Finding the pressure that gives TiWO5 (Pmn2_1) the density we want

At which pressure does TiWO5 (Pmn2_1) reach a density of 5.82 g/cm³, within 0.02 g/cm³? We answer that by running PET-MAD-S 1.6 calculations in UPET 0.3.1. Keep in mind that the choices are 0, 5, 10 and 15 GPa. We can't do a run at any other setting.

Starting at 15 GPa, we get 6.12 g/cm³. So far the result is too high. The physics helps here: pressure raises the density. Following that, we pick 10 GPa, which comes out at 5.99 g/cm³. A straight line through the last two runs hits the target at about 3.5 GPa. The nearest setting we can use is 5 GPa, which gives 5.83 g/cm³. This result meets the target within the tolerance, and with three runs made, we're finished.